### Identifying a crystal with a target band gap among crystals that contain hydrogen

We sought, among 10 crystals that contain hydrogen, a crystal with a band gap of 0.730 eV to within 0.100 eV. Candidates were calculated one after another with optB88-vdW using VASP. These calculations were performed on structures relaxed earlier with r2SCAN+D3(BJ).

The following table gives the known mean atomic mass of each candidate.

| candidate | mean atomic mass (u) |
|---|---|
| H2C6S2I2O (P-1) | 31 |
| ZnSi2H6 (P2_1/c) | 14 |
| H3C4S2NO (P-1) | 13 |
| H2Se6C7 (P-1) | 37 |
| H3Se2C4NO (P-1) | 22 |
| H3C3S (P2_1/c) | 10 |
| H5C9SClO (P-1) | 12 |
| H2SeC6S2I2 (P-1) | 36 |
| SnH9C3I (P2_1/m) | 21 |
| H2C3S2 (P2_1/c) | 15 |

The choice of candidates was guided by earlier results for crystals that contain hydrogen, in which a higher mean atomic mass mostly goes with a smaller band gap.

We began with SnH9C3I, for which the band gap is 3.787 eV. Since the result is too high, H2Se6C7, whose mean atomic mass is higher at 37 u, was calculated next, giving 0.803 eV. With the tolerance met, this crystal is identified as the one sought.